# A screen of point defects in crystals that contain sulfur for a given change in volume per atom

Here we have 9 point defects in crystals that contain sulfur. We want one whose change in volume per atom is 6.024 %, give or take 0.100 %. The runs use rev-vdW-DF2 in VASP, one candidate at a time.

For each candidate, earlier calculations provide the distance to the site's neighbours. The following table collects them.

| candidate | crystal structure | defect | mean distance to neighbours (Å) |
|---|---|---|---|
| BiSCl | Pnma | 25% Sb | 3.062 |
| ZrPtSe3S | P3m1 | N-doped, cell of 24 atoms | 2.169 |
| CrWSe2S2 | P3m1 | As-doped, cell of 24 atoms | 2.445 |
| GaS | P6_3/mmc | 25% Hg | 2.593 |
| MoTeS | P3m1 | 8.33% V | 2.524 |
| W2TeSe2S | P3m1 | 12.5% P | 2.392 |
| Mo4Te6SeS | Pm | 8.33% Sb | 2.740 |
| TiMoS4 | R3m | As-doped, cell of 24 atoms | 2.632 |
| W2Se3S | P3m1 | 25% Fe | 2.395 |

Earlier results for point defects in crystals that contain sulfur show a pattern. Those with a larger distance to the site's neighbours mostly have a larger change in volume per atom. We use this to choose the next candidate.

First we calculate MoTeS with 8.33% V. Its change in volume per atom is -0.150 %.

This lies below the target. So we move to a larger distance to the site's neighbours. BiSCl with 25% Sb has 3.062 Å and gives 6.091 %.

We have found a match. BiSCl with 25% Sb gives 6.091 %.